Finding the pressure that gives SiC (P3m1) a target lattice parameter c

The goal is the pressure that brings the lattice parameter c of SiC (P3m1) to 12.567 Å, within 0.004 Å. We calculate with PET-MAD-S 1.6 in UPET 0.3.1. Runs exist only at the following settings: 0, 1.5, 3 and 4.5 GPa.

The first run, at 0 GPa, gives 12.598 Å. So far the result is too high. Because pressure usually shortens the lattice parameters, the next run uses 1.5 GPa and obtains 12.568 Å. This lies within the tolerance, so the search stops.